Setting biaxial strain in the (0001) plane to reach a chosen in-plane stress in Si6Ge5C (P3m1)

The in-plane stress of Si6Ge5C (P3m1) is to be brought to -5.867 GPa, within 0.600 GPa, by adjusting the biaxial strain in the (0001) plane. All runs use PBEsol in GPAW. Results can be obtained at -3, -1.5, +1.5 and +3 %. Intermediate or additional settings are not available.

A first calculation is made at -1.5 %, with the result -3.008 GPa. At this stage the result is too high. It is known that more stretching needs more tensile stress. The search therefore moves to -3 %, where the value is -6.137 GPa.

The target is thereby reached within the tolerance, which ends the search after a total of two runs. Interpolation between the calculated points gives about -2.87 % for a value of exactly -5.867 GPa.